The question here is at which biaxial strain in the (001) plane the volume per atom of SrLaCuO4 (Cmmm) comes to 12.84 Å³, to within 0.02 Å³. Calculations with r2SCAN in VASP are used to find it. Calculations can be run only at the settings -2.4, -1.6, -0.8 and 0 %.

We start with −1.6 % and obtain 12.95 Å³. The result is too high. Physics helps with the next choice here: stretching a crystal usually gives it more volume. Following this, we move to −2.4 %, which gives 12.84 Å³. This is within the tolerance, so the search ends here.